For Al2AsP (R3m), which biaxial strain in the (0001) plane gives an electronic permittivity of 9.072, within 0.010? We answer this with calculations in VASP 6.6.1, using PBEsol. Calculations can be run only at the following settings: -2.4, -1.2, 0, +1.2 and +2.4 %.

The search starts at +1.2 %. The result there is 8.974.
The result falls short of the target, but it does not tell us which way to go. A second run at -1.2 % gives 8.864.
The last two points, joined by a straight line, reach the target at about +3.3 %. The closest available setting, +2.4 %, gives 9.076.
That is close enough to the target to count, and the search ends here.